The aim is to find the share of Sb replaced by As at which the lattice parameter a of GaIn5Sb5P (Cm) equals 14.35 Å, within a tolerance of 0.04 Å. The calculations use SevenNet-l3i5 in SevenNet. The set of settings at which calculations were possible is limited to 0, 20, 60, 80 and 100 %.

The first calculation, at 0 %, gives 15.05 Å.
A value that is too high at an extreme setting leaves only one direction open. Accordingly, 20 % was examined next, and it gave 14.79 Å.
A straight line through the preceding two runs meets the target at approximately 54 %. Since 60 % is the nearest setting available, the calculation is made there, giving 14.59 Å.
Since the last step fell short, the next run proceeds further in the same direction, to 100 %. It gives 14.23 Å.
On a linear estimate from the last two points, the target should be reached at roughly 87 %. At 80 %, the nearest setting available, the calculation gives 14.37 Å.
Since this agrees with the target of 14.35 Å to within the tolerance, the search concludes after five runs.